Finding the strain along [010] under uniaxial stress that gives CdSnSbBr (Pmmn) a desired transverse strain

Suppose we need the transverse strain of CdSnSbBr (Pmmn) to be -0.54 %, within 0.06 %. Calculations with PBEsol in SIESTA 5.4.2 tell us which strain along [010] under uniaxial stress achieves this. Calculations are available only at the following settings: -1.5, -0.75, +0.75 and +1.5 %.

The search opens with a run at -1.5 %, which gives 0.57 %.

With the result too high, we can rely on a simple physical fact: a crystal that is stretched in one direction usually shrinks across it. The setting that this suggests next is -0.75 %, and it gives 0.27 %.

From a linear estimate based on the last two runs, the target should be reached near +1.28 %. The closest setting we can use is +1.5 %, and it yields -0.53 %.

That is close enough to the target of -0.54 %, and the search stops.